Which of 10 crystals of two elements reaches a Fermi velocity of 4.0 ×10⁵ m/s, within 0.2 ×10⁵ m/s? Each candidate is calculated in turn with LDA in Quantum ESPRESSO 7.5. The calculations start from structures relaxed earlier with r2SCAN.

For all candidates, the mean atomic mass is known in advance:

```
candidate	structure	mean atomic mass (u)
VNi3	I4/mmm	57
VPt	Pmma	123
IrAs	NiAs type	134
Ca3In	Fm-3m	59
TaNi3	I4/mmm	89
AgAu3	Pmm2	175
Nb2W	I4/mmm	123
TiAl	Cmcm	37
NbNi3	I4/mmm	67
CuO	zinc blende	40
```

Earlier results for crystals of two elements show that those with a higher mean atomic mass mostly have a higher Fermi velocity. The choice of candidate follows this rule.

First, Nb2W is calculated, giving 5.3 ×10⁵ m/s.

Since the result lies above the target, the next candidate should have a lower mean atomic mass. The choice is TaNi3 (89 u), giving 4.4 ×10⁵ m/s.

The last two results, joined by a straight line, point to a mean atomic mass of about 74 u. Of the remaining crystals, NbNi3, with 67 u, is closest and gives 4.0 ×10⁵ m/s.

The result meets the target of 4.0 ×10⁵ m/s within the tolerance, so this is the crystal sought.